# W3Mo5N8 (C2/m): determination of the strain along [001] under uniaxial stress required for a specified volume per atom

The aim is to establish, by PET-OMat-S calculations in UPET 0.3.1, the strain along [001] under uniaxial stress at which the volume per atom of W3Mo5N8 (C2/m) equals 10.052 Å³ to within 0.010 Å³. The settings that can be calculated are -2, -1, 0, +1 and +2 %. Values in between cannot be run.

At 0 % the result is 10.101 Å³.

Because stretching a crystal usually gives it more volume, a value that is too high points towards -1 %. That setting is run next and yields 10.053 Å³. The value falls within tolerance, which concludes the search after two runs.